### Targeting a given maximum zone-centre phonon frequency without LO shift within crystals that contain tin

Among 9 crystals that contain tin, a crystal with a maximum zone-centre phonon frequency without LO shift of 726.76 cm⁻¹, within 20.00 cm⁻¹, was sought. The maximum zone-centre phonon frequency without LO shift was calculated for one candidate at a time with PET-OMat-S+D3(BJ) in UPET 0.3.1.

For each candidate, the volume per atom is available from earlier calculations and is given in the following table.

```
candidate,structure,volume per atom (Å³)
Sn2Se3S,P2_1/m,25.1
CdCu2SnSe4,I-42m,24.3
Rb2SnPbBr6,P4/mmm,40.1
ZrSn2Se2S4,P3m1,23.2
Sn2Se3S,Cm,25.1
SnBi2Sb2Te7,P-3m1,32.5
ZrHfSnS6,P3m1,22.0
Si3Sn3N8,C2,12.2
Ba2TiSnO6,Fm-3m,13.6
```

Earlier results for crystals that contain tin show that those with a larger volume per atom mostly have a lower maximum zone-centre phonon frequency without LO shift. This trend guided the choice of candidates. The search starts with CdCu2SnSe4, which gives 228.69 cm⁻¹. Since the value falls short of the target, Si3Sn3N8 was taken next because of its smaller volume per atom of 12.2 Å³. The result is 926.88 cm⁻¹. A straight line through the last two results puts the target at a volume per atom of about 15.7 Å³. Of the remaining candidates, Ba2TiSnO6 (13.6 Å³) comes nearest and gives 732.50 cm⁻¹. The result matches the target of 726.76 cm⁻¹ within the tolerance, so this is the crystal sought.